Which biaxial strain in the (100) plane gives ZrTiO4 (Cmmm) a minimum direct gap of 3.845 eV, within 0.008 eV? We address this with HSE06 calculations in VASP 6.6.1. The geometries come from an earlier relaxation with PBE. Calculations are available only at -2.4, -1.6, -0.8 and 0 %.

At 0 %, the first calculation yields 3.778 eV. The first run used a setting at one end of the range and gave a value that is too low. Only settings on one side remain. The next run therefore uses -0.8 %, which gives 3.819 eV.

A straight line through the last two runs reaches the target near -1.31 %. The nearest available setting is -1.6 %. It gives 3.861 eV. No available setting meets the target. The neighbouring settings -1.6 % and -0.8 % bracket 3.845 eV, but both miss the tolerance. -1.6 % comes closest and gives 3.861 eV. A straight line between the two results crosses the target near -1.30 %.